The task is to find, among 14 crystals that contain zirconium, a crystal whose volume per atom is 17.11 Å³ to within 0.40 Å³. Each candidate is calculated in turn with PBE, using the unnamed plane-wave code.

The following table shows the known mean atomic mass of all candidates.

```json
[
  {"candidate": "ZrPb2O4", "structure": "Cmce", "mean atomic mass (u)": 81},
  {"candidate": "Zr2Ta", "structure": "antifluorite", "mean atomic mass (u)": 121},
  {"candidate": "Zr3GeTe4", "structure": "P-6m2", "mean atomic mass (u)": 107},
  {"candidate": "Ca3ZrN3", "structure": "R3m", "mean atomic mass (u)": 36},
  {"candidate": "Zr4ZnPd", "structure": "F-43m", "mean atomic mass (u)": 89},
  {"candidate": "Zr2C", "structure": "P6/mmm", "mean atomic mass (u)": 65},
  {"candidate": "ZrS3", "structure": "P6_3/mmc", "mean atomic mass (u)": 47},
  {"candidate": "Zr2Cl", "structure": "R-3m", "mean atomic mass (u)": 73},
  {"candidate": "ZrSi7", "structure": "P4/mmm", "mean atomic mass (u)": 36},
  {"candidate": "ZrHf2Ge3", "structure": "Cmcm", "mean atomic mass (u)": 111},
  {"candidate": "ZrS", "structure": "rock salt", "mean atomic mass (u)": 62},
  {"candidate": "ZrB6", "structure": "P6/mmm", "mean atomic mass (u)": 22},
  {"candidate": "KZr2Cl6", "structure": "P-3m1", "mean atomic mass (u)": 48},
  {"candidate": "ZrGa3Ag", "structure": "Pm-3m", "mean atomic mass (u)": 82}
]
```

Among crystals that contain zirconium, earlier results show that the volume per atom is mostly larger when the mean atomic mass is higher, which gives us a sensible order in which to test the candidates.

1. As a first candidate we take ZrHf2Ge3, which gives 18.63 Å³.
2. The result lies above the target. Following the rule of thumb, we pick a crystal whose mean atomic mass is lower, namely Zr3GeTe4 (107 u), and obtain 32.02 Å³.
3. Contrary to the rule of thumb, Zr3GeTe4 takes us further from the target. Clearly the mean atomic mass does not decide everything, and the search goes on. Because the value is above the target, we look for a lower mean atomic mass and take ZrB6 (22 u). Its result is 11.84 Å³.
4. A straight line through the last two results puts the target at a mean atomic mass of about 44 u. Of the candidates left, ZrS3 is closest, at 47 u. It gives 17.11 Å³.

This is the crystal we wanted, found after four runs.